# Matching a wanted density of states near the Fermi level among crystals that contain antimony

We look for a crystal among 8 crystals that contain antimony with a density of states near the Fermi level of 0.31 states/eV per atom, to within 0.02 states/eV per atom. Each run covers one candidate, with optB88-vdW in VASP. Before these calculations, all structures had been relaxed with r2SCAN.

The mean atomic mass of each candidate is already known:

```json
[
  {"candidate": "CdSb", "structure": "P4/mmm", "mean atomic mass (u)": 117.09},
  {"candidate": "BSi2Sb", "structure": "I-42d", "mean atomic mass (u)": 47.19},
  {"candidate": "InSb", "structure": "P4/mmm", "mean atomic mass (u)": 118.29},
  {"candidate": "Cu3SbTe4", "structure": "I-42m", "mean atomic mass (u)": 102.85},
  {"candidate": "SrCaCd4Sb4", "structure": "C2/m", "mean atomic mass (u)": 106.44},
  {"candidate": "GaSb", "structure": "P4/mmm", "mean atomic mass (u)": 95.74},
  {"candidate": "AlGa4Sb4N", "structure": "R3m", "mean atomic mass (u)": 80.69},
  {"candidate": "Cu3SbSe4", "structure": "I-42m", "mean atomic mass (u)": 78.54}
]
```

The choice is guided by earlier results for crystals that contain antimony: there, a higher mean atomic mass mostly means a higher density of states near the Fermi level.

We start with InSb. Its density of states near the Fermi level comes out as 0.58 states/eV per atom.

The result is above the target, so the next candidate has a lower mean atomic mass. GaSb, at 95.74 u, gives 0.56 states/eV per atom.

This is too high, so next is a crystal with a lower mean atomic mass: Cu3SbSe4, with 78.54 u. It gives 0.31 states/eV per atom.

This crystal is therefore the one looked for. Search complete after three runs.